Target: a mean nearest-neighbour distance of 1.875 Å for SiC (zinc blende), within 0.002 Å. The pressure is varied, and each run is calculated with PBEsol in Quantum ESPRESSO 7.5. Only the settings 0, 3, 6 and 9 GPa are accessible to the calculations.

The run at 3 GPa comes first and gives 1.878 Å.

The current value is too high, and pressure usually brings the atoms closer together. The search therefore moves to 6 GPa, which yields 1.870 Å. With the target of 1.875 Å falling between the results for the neighbouring settings 3 GPa and 6 GPa, and neither within tolerance, the search ends without a match. The best available setting is 3 GPa, giving 1.878 Å. The target would be reached at about 4.1 GPa on a straight line between the two.